Solution: choosing the pressure that gives NaBr (rock salt) its wanted maximum zone-centre phonon frequency without LO shift

Question: which pressure gives NaBr (rock salt) a maximum zone-centre phonon frequency without LO shift of 168.79 cm⁻¹, within 2.00 cm⁻¹? It is answered by runs with PBEsol in VASP 6.6.1. Results can be obtained for 0, 0.5, 1, 1.5 and 2 GPa, and for no other settings.

To begin, 0 GPa is tried, giving 137.46 cm⁻¹. Result of the first run: too low, at an extreme setting. That leaves the settings on one side only. Next: 0.5 GPa, which gives 145.36 cm⁻¹. Drawing a straight line through the last two results puts the target at about 1.98 GPa, so 2 GPa is run next and gives 167.81 cm⁻¹. This is within the tolerance, so the search ends here.